To find which of 13 films with (11-20) faces that contain sulfur reaches an ionisation energy of 6.622 eV to within 0.060 eV, candidates were calculated in turn using HSE06@PBE as implemented in GPAW. The underlying structures are those obtained from an earlier relaxation with PBE.

Values of the band gap from earlier calculations are available for all candidates and are given in the table.

\begin{tabular}{lrrr}
\hline
candidate & crystal structure & film & band gap (eV) \\
\hline
MgCdSeS(11-20) & P3m1 & 6.3 Å & 3.1 \\
Ca3Se2S(11-20) & P-6m2 & 10.2 Å & 3.1 \\
Zn2CdHgS4(11-20) & P3m1 & 6.0 Å & 2.9 \\
CdPbTeS(11-20) & R3m & 6.4 Å & 2.5 \\
CdZnS2(11-20) & P3m1 & 8.0 Å & 3.1 \\
Zn3CdS4(11-20) & P3m1 & 9.8 Å & 3.2 \\
ZnCdHgS3(11-20) & P3m1 & 6.1 Å & 2.5 \\
Mg2SeS(11-20) & R3m & 8.3 Å & 3.8 \\
MgZn2SeS2(11-20) & P3m1 & 7.9 Å & 3.5 \\
MgPbSeS(11-20) & R3m & 8.1 Å & 2.6 \\
MgZnSeS(11-20) & P3m1 & 4.1 Å & 4.0 \\
LaBiS3(11-20) & P3m1 & 9.2 Å & 2.7 \\
Zn6Cd2SeS7(11-20) & – & 8 Å, Se at the surface & 3.2 \\
\hline
\end{tabular}

For films with (11-20) faces that contain sulfur, earlier calculations indicate that the ionisation energy is mostly higher where the band gap is larger. The search made use of this.

The initial candidate, ZnCdHgS3(11-20), has a calculated ionisation energy of 6.555 eV.

The result lies below the target, and the search moves to a larger band gap. For MgPbSeS(11-20) (2.6 eV) the calculation yields 5.696 eV.

Against the general tendency, MgPbSeS(11-20) lies further from the target, indicating that other factors besides the band gap play a part. Since the value falls short of the target, the next candidate is Zn3CdS4(11-20), whose band gap is larger at 3.2 eV. Its result is 6.887 eV.

The value being too high, the search turns to MgCdSeS(11-20), which has a smaller band gap (3.1 eV). Its calculated value is 6.591 eV.

This crystal is therefore the one that was sought, and the search ended there.